Which of 11 crystals that contain aluminium has a maximum zone-centre phonon frequency without LO shift of 751 cm⁻¹, within 10 cm⁻¹? The maximum zone-centre phonon frequency without LO shift is calculated with PET-MAD-S 1.6 in UPET 0.3.1, one candidate at a time.

Values of the volume per atom from earlier calculations are given below for all candidates.

```
candidate,structure,volume per atom (Å³)
LiTaAlP3,Ama2,20.00
AlGa4AsN6,P3m1,11.88
Sc2AlN3,C2/m,10.40
ScAlGaN3,Imm2,9.68
TiAlN2,P-4m2,11.35
NaAlTe2,I-42d,33.77
Al5As4P,Imm2,22.43
CaAl4PbTe8,P422,32.27
YSc2Al2N5,R-3m,10.70
AlGa2In3N6,Cm,13.19
Al2Ga2SbP3,Amm2,22.44
```

Among crystals that contain aluminium, a larger volume per atom has mostly gone with a lower maximum zone-centre phonon frequency without LO shift in earlier results. The choice of candidates follows this. The calculation for NaAlTe2, the first candidate, yields 330 cm⁻¹. The result falls short of the target. The next candidate should have a smaller volume per atom, and AlGa4AsN6, at 11.88 Å³, is chosen. It yields 720 cm⁻¹. Joining the last two results by a straight line gives a volume per atom of about 10.14 Å³ for the target. Sc2AlN3, whose volume per atom is 10.40 Å³, is the nearest remaining choice and gives 748 cm⁻¹. This is the crystal sought. The search ends after three runs.